Among 12 crystals that contain gallium, one with a shear modulus of 30 GPa, to within 3 GPa, is sought. Each candidate is calculated in turn with PET-OMAD-S in UPET 0.3.1. The table lists the mean nearest-neighbour distance of each candidate from earlier calculations.

<table>
<tr><th>candidate</th><th>structure</th><th>mean nearest-neighbour distance (Å)</th></tr>
<tr><td>GaPd</td><td>CsCl type</td><td>2.65</td></tr>
<tr><td>GaInP2</td><td>P3m1</td><td>2.41</td></tr>
<tr><td>AlGaIn2Sb4</td><td>P3m1</td><td>2.70</td></tr>
<tr><td>AlGaSbAs</td><td>Pmm2</td><td>2.52</td></tr>
<tr><td>Ga3As2P</td><td>Imm2</td><td>2.39</td></tr>
<tr><td>YSc6GaN8</td><td>C2</td><td>2.21</td></tr>
<tr><td>GaBSbP</td><td>P3m1</td><td>2.14</td></tr>
<tr><td>GaRu2P</td><td>P2_1</td><td>2.33</td></tr>
<tr><td>Ga3In3Sb5P</td><td>Cm</td><td>2.60</td></tr>
<tr><td>Ga2AsP</td><td>P3m1</td><td>2.38</td></tr>
<tr><td>GaInBi2</td><td>P3m1</td><td>2.79</td></tr>
<tr><td>AlGaInN3</td><td>Cc</td><td>1.95</td></tr>
</table>

Earlier results for crystals that contain gallium show that those with a larger mean nearest-neighbour distance mostly have a lower shear modulus. This trend guided the choice of candidates.

The first candidate is Ga3In3Sb5P, with a shear modulus of 23 GPa. The target lies above this value, so AlGaSbAs, at a smaller mean nearest-neighbour distance of 2.52 Å, is calculated next: 32 GPa. This crystal satisfies the target, and no further candidates are needed.